The task is to find, among 11 crystals that contain rubidium, one whose maximum zone-centre phonon frequency without LO shift is 267.32 cm⁻¹, within 30.00 cm⁻¹. I calculate candidates one by one with PET-OMAD-S in UPET 0.3.1. Here is the volume per atom for each candidate, as known from earlier calculations.

```
candidate       structure  volume per atom (Å³)
RbAg2SbTe4          I-42m                  34.5
RbO                  Immm                  21.7
RbLaAl2As2             Pm                  31.8
Rb2S         antifluorite                  37.6
RbCu4S3            P4/mmm                  17.3
RbYAl8               C2/m                  21.3
CsRbTiI3Br3            C2                  36.4
RbTi2PC              P4mm                  22.6
RbLaO2               R-3m                  19.2
Rb3TaO8             I-42m                  16.5
RbInS2              I-42d                  29.7
```

For crystals that contain rubidium, earlier results show the maximum zone-centre phonon frequency without LO shift mostly falling as the volume per atom rises. I use this to pick the next candidate.

First comes RbInS2. Its maximum zone-centre phonon frequency without LO shift is 337.93 cm⁻¹. Since the result lies above the target, I pick RbLaAl2As2, whose volume per atom is larger at 31.8 Å³. It gives 330.34 cm⁻¹. The value is too high. Next is CsRbTiI3Br3, with a larger volume per atom of 36.4 Å³, and it gives 260.12 cm⁻¹. This lies within the tolerance, so the search ends with this crystal after three runs.